Among 9 crystals of two elements, one with a density of 16.81 g/cm³ within 0.40 g/cm³ is sought. PBE calculations in VASP, one candidate at a time.

Known mean atomic mass of each candidate:

| candidate | mean atomic mass (u) |
|---|---|
| K2H5 (P6mm) | 12 |
| Zr2Ge (Cmmm) | 85 |
| LiPb2 (Pn-3m) | 140 |
| Ru3B2 (Pm-3m) | 65 |
| SiTe3 (Im-3m) | 103 |
| Ag9Ru7 (Amm2) | 105 |
| Ca2O (P-4m2) | 32 |
| Ta2Au (I4/mcm) | 186 |
| Cu2O (antifluorite) | 48 |

The search is guided by earlier results for crystals of two elements: where the mean atomic mass is higher, the density is mostly higher as well.

For Ru3B2, the first candidate, density is 8.62 g/cm³. Since the target is undershot, the next candidate is LiPb2, whose mean atomic mass is higher at 140 u, and it returns 7.17 g/cm³. Contrary to the rule of thumb, LiPb2 moved the result away from the target. Something besides mean atomic mass matters here. The search goes on. Since the result falls short, the next pick has a higher mean atomic mass: Ta2Au at 186 u, yielding 16.79 g/cm³. Match found after three runs: this crystal meets 16.81 g/cm³ within tolerance.